Which of 9 crystals of space group Imm2 has a band gap of 0.760 eV, within 0.060 eV? We calculate the band gap one candidate at a time with vdW-DF in SIESTA 5.4.2. The crystal structures were relaxed beforehand with r2SCAN. We list the known mean atomic mass for each candidate here.

```
candidate   mean atomic mass (u)
Zn3TeSeS                      72
TaNbAsP                       95
Sn2SeS3                       69
SrLaBi                       145
Sc3AlInN5                     35
LaScAl2O6                     33
SrCaSn2Se6                    84
AlGa4As4P                     64
AlIn4As4P                     82
```

We are guided by a trend from earlier results for crystals of space group Imm2: a higher mean atomic mass mostly comes with a smaller band gap.

Starting with TaNbAsP, we obtain a band gap of 0.000 eV.

Since the value falls short, we try Sn2SeS3, whose mean atomic mass is lower at 69 u. It gives 0.798 eV.

The search ends here, since this crystal is the one that matches 0.760 eV.